For MnNiRhSn (F-43m), the pressure is sought that gives a lattice parameter a of 5.99 Å, with a tolerance of 0.01 Å. All runs use PBEsol in VASP. No setting other than 0, 5, 10, 15 and 20 GPa can be used in the runs.

The first run is made at 0 GPa and gives 6.11 Å. At this stage the result is too high, and pressure usually shortens the lattice parameters. Setting 10 GPa is therefore run next. It gives 6.01 Å. The step went in the right direction but not far enough, so the next run is at 20 GPa, further on. It gives 5.92 Å. Since the target falls between the values at 10 GPa and 20 GPa, 15 GPa is chosen next and yields 5.96 Å. At this point the search stops without success. The results for the adjacent settings 10 GPa and 15 GPa lie on either side of the target of 5.99 Å, but neither is within the tolerance. Setting 10 GPa is the closer, with 6.01 Å. Drawing a straight line between the two results gives about 12.0 GPa for the target.